### Effect of biaxial strain in the (100) plane on the strain normal to the plane of Ta3VO10 (Pm)

We want the biaxial strain in the (100) plane at which Ta3VO10 (Pm) has a strain normal to the plane of −0.700 %, to within 0.080 %. The runs below use PET-MAD-S 1.6 in UPET 0.3.1. Keep in mind that the calculations are available at -1.5, -0.75, +0.75 and +1.5 % and at no other settings.

At −1.5 %, the result is 1.112 %. The current value is too high, and a crystal that is stretched in a plane usually gets thinner across it. This points to −0.75 % as the next setting. The run gives 0.518 %. Drawing a straight line through the last two results, the target falls at about +0.79 %. The nearest setting we can use is +0.75 %. It gives −0.458 %. Since the last step moved toward the target without reaching it, we go further, to +1.5 %, and obtain −0.875 %. This search finds no acceptable setting. The results for the adjacent settings +0.75 % and +1.5 % lie on either side of −0.700 %, and both fall outside the tolerance. +1.5 % is closer, with −0.875 %. By linear interpolation, the target corresponds to roughly +1.19 %.